The share of Pt replaced by Sn giving a mean nearest-neighbour distance of 2.5270 Å ± 0.0100 Å for Pt2Se3S (single layer) is sought. Runs are made with PBEsol in VASP. The available settings are limited to 0, 25, 50, 75 and 100 %.

Run 1, at 50 %: 2.4835 Å. This is too low. The direction is not known from one run, so a second run is made at 25 %. It gives 2.4626 Å. Moving the other way, to 75 %, a value of 2.5328 Å is obtained. The value is within the tolerance, and the search was stopped here, after three runs. Interpolation between the runs puts the exact value of 2.5270 Å at about 72.1 %.